I want to find the strain along [1-100] under uniaxial stress at which InSb (wurtzite) has a uniaxial stress of 0.362 GPa, within 0.070 GPa. For this I use PET-OMAD-S in UPET. For this question I work with the settings -1.5, -0.75, +0.75 and +1.5 % only, because those are the ones at which a run can be done.

The first run, at −0.75 %, gives −0.370 GPa. I have a value that is too low. Because more stretching needs more tensile stress, the next setting to try is +0.75 %, and it yields 0.399 GPa. That meets the target 0.362 GPa within the tolerance, and I stop. An interpolation between the runs puts the exact value of 0.362 GPa at about +0.678 %.